For MgNi3C (Pm-3m), the Drude plasma energy depends on the biaxial strain in the (001) plane. The search seeks a Drude plasma energy of 3.360 eV, within 0.010 eV. The calculations use the unnamed code with PBEsol. Calculations are available only at -1, 0, +1 and +2 %.

The first run is made at +1 %. The result is 3.317 eV.

This lies below the target. To find the direction, a run at -1 % follows. It yields 3.397 eV.

A linear estimate from the last two runs puts the target near -0.1 %. The closest setting is 0 %, which gives 3.386 eV.

No available setting met the tolerance. The target of 3.360 eV lies between the results for 0 % and +1 %, but neither is close enough. The closer result came from 0 %, with 3.386 eV. A straight line between the two results reaches 3.360 eV at about +0.4 %.